# Setting the band gap of CuI (zinc blende) by adjusting the share of I replaced by Cl

We look for the share of I replaced by Cl that brings the band gap of CuI (zinc blende) to 0.468 eV, allowing a deviation of 0.020 eV. Each run uses WC in Elk 10.4.9. All crystal structures had first been relaxed with r2SCAN, and the calculations start from these. The available settings are 0, 25, 50, 75 and 100 %, and no other values can be run.

Starting at 50 %, we obtain 0.633 eV. The value is above the target. With only one run, the direction is not yet known, so we try 75 % as well and obtain 0.523 eV.

The direction was right, the step too short. A run at 100 %, further in the same direction, gives 0.468 eV. No more runs are needed, since this result is within the tolerance of the target.